The aim is an in-plane stress of 0.823 GPa for GaSiGeO6 (P2), within 0.080 GPa, and the biaxial strain in the (010) plane needed for it is determined by calculation (LDA, VASP). For this question, results can be obtained at -1.5, -0.75, +0.75 and +1.5 % only.

A first run was made at +0.75 %, giving 0.380 GPa.
The value obtained so far is too low. Since more stretching needs more tensile stress, the next run is made with +1.5 %, which gives 0.789 GPa.
With 0.789 GPa at +1.5 %, the target is reached within the tolerance after two runs.